Screening of crystals of two elements for a target band gap

One of 11 crystals of two elements is to be identified whose band gap comes to 0.953 eV, within 0.100 eV. The candidates are calculated in turn with DD-RSH-CAM in VASP. All calculations use structures relaxed beforehand with r2SCAN+rVV10. The candidates are listed below with their mean atomic mass, which is known beforehand.

<table>
<tr><th>candidate</th><th>structure</th><th>mean atomic mass (u)</th></tr>
<tr><td>SnSe</td><td>Pnma</td><td>99</td></tr>
<tr><td>BN</td><td>R3m</td><td>12</td></tr>
<tr><td>BN</td><td>P6_3/mmc</td><td>12</td></tr>
<tr><td>BN</td><td>zinc blende</td><td>12</td></tr>
<tr><td>SrO</td><td>rock salt</td><td>52</td></tr>
<tr><td>Se2C</td><td>rutile</td><td>57</td></tr>
<tr><td>BN</td><td>wurtzite</td><td>12</td></tr>
<tr><td>BN</td><td>P-6m2</td><td>12</td></tr>
<tr><td>BN</td><td>Fmm2</td><td>12</td></tr>
<tr><td>CS2</td><td>rutile</td><td>25</td></tr>
<tr><td>CO2</td><td>rutile</td><td>15</td></tr>
</table>

For crystals of two elements, previous calculations indicate that the band gap is mostly smaller where the mean atomic mass is higher. The candidates are selected on this basis. The search begins with BN (zinc blende). Its band gap is 6.756 eV. The result exceeds the target. The next candidate is therefore Se2C, whose mean atomic mass is higher at 57 u. Its result is 4.185 eV. Being above the target, the result points to a crystal with a higher mean atomic mass. For SnSe, with 99 u, the calculation gives 0.964 eV. Since this crystal matches the target of 0.953 eV, the search concludes with it.